## Search among germanium vacancies for a target defect formation energy

To identify a crystal with a defect formation energy of 9.4 eV (tolerance 0.3 eV) among 12 germanium vacancies, candidates were calculated sequentially with PBE in the unnamed code.

Values of outward shift of the neighbours for each candidate, from earlier calculations, are listed below.

```
candidate   crystal structure                                                                 defect  mean outward shift of neighbours (Å)
Ti9WGe6                  Amm2                             Ge vacancy (site 4 of 4), cell of 31 atoms                                −0.113
Sc5Ta5Ge6                  Pm                             Ge vacancy (site 1 of 6), cell of 31 atoms                                −0.005
SiGe11                     Cm                            Ge vacancy (site 5 of 11), cell of 23 atoms                                −0.115
La4InGe4Sn               P4/m                                           Ge vacancy, cell of 29 atoms                                −0.025
LaCu2Ge2               I4/mmm                                           Ge vacancy, cell of 24 atoms                                −0.175
GeSn3                   P-4m2  Ge vacancy, −1.6% biaxial strain in the (001) plane, cell of 31 atoms                                −0.508
Si4GeSn3                   P2                                           Ge vacancy, cell of 31 atoms                                −0.322
WMoSi2Ge2                Amm2        Ge vacancy (next to 2 Ge, 2 Mo, 3 Si and 3 W), cell of 35 atoms                                −0.064
In2Ge2O7                Fd-3m                                           Ge vacancy, cell of 43 atoms                                 0.230
Si7Ge4Sn                   Cm                             Ge vacancy (site 1 of 4), cell of 23 atoms                                −0.236
TiPdGe                  P-62m                   Ge vacancy (next to 3 Pd and 6 Ti), cell of 26 atoms                                −0.061
GeSn2C                    R3m                                           Ge vacancy, cell of 27 atoms                                −0.360
```

In earlier results for germanium vacancies, outward shift of the neighbours and defect formation energy mostly increase together. Candidates are chosen accordingly.

For the Ge vacancy in SiGe11, the first candidate, the calculated defect formation energy is 2.6 eV. Below target. Next is the Ge vacancy in In2Ge2O7, with a larger outward shift of the neighbours (0.230 Å). Result: 10.8 eV. Since the value is above the target, the Ge vacancy in Sc5Ta5Ge6 is chosen next for its smaller outward shift of the neighbours of −0.005 Å. It yields 3.4 eV. The three runs completed do not yield the wanted crystal. Taken together with the search rule, they bound its outward shift of the neighbours between −0.005 Å and 0.230 Å. None of the candidates not yet computed has an outward shift of the neighbours in that interval, so the search stops here. The closest result was the Ge vacancy in In2Ge2O7's, at 10.8 eV.